Among 9 crystals that contain chlorine, I looked for one with a maximum zone-centre phonon frequency without LO shift of 272 cm⁻¹ within 10 cm⁻¹, calculating the maximum zone-centre phonon frequency without LO shift with PET-OMat-S in UPET for one candidate at a time.

The following table gives the previously calculated volume per atom for each candidate.

```
candidate    structure  volume per atom (Å³)
Cd2AsCl           P3m1                  31.2
Li2SbH2Cl           Pm                  19.1
K3Cd2Cl7        I4/mmm                  30.2
CsCuCl2           Cmcm                  28.1
Cu2SnP2Cl2        Fmm2                  22.6
K2In2IBr2Cl       P4mm                  35.9
Li4BrCl3          C2/m                  18.0
Rb3BrCl2         P-3m1                  33.8
KMoAsCl2         P-6m2                  27.3
```

The choice of candidates was guided by earlier results for crystals that contain chlorine, in which a larger volume per atom was mostly accompanied by a lower maximum zone-centre phonon frequency without LO shift.

1. I started the search with Rb3BrCl2, whose maximum zone-centre phonon frequency without LO shift came out as 106 cm⁻¹.
2. Since the result is below the target, the next candidate was K3Cd2Cl7, with a smaller volume per atom of 30.2 Å³. This gave 239 cm⁻¹.
3. A straight line through the last two results puts the target at a volume per atom of about 29.3 Å³. Of the remaining candidates, CsCuCl2 comes closest, at 28.1 Å³, and it gave 252 cm⁻¹.
4. The value falls short of the target. I therefore chose a candidate with a smaller volume per atom, namely KMoAsCl2 (27.3 Å³), and obtained 275 cm⁻¹.

With this result inside the tolerance, I identified this crystal as the one sought.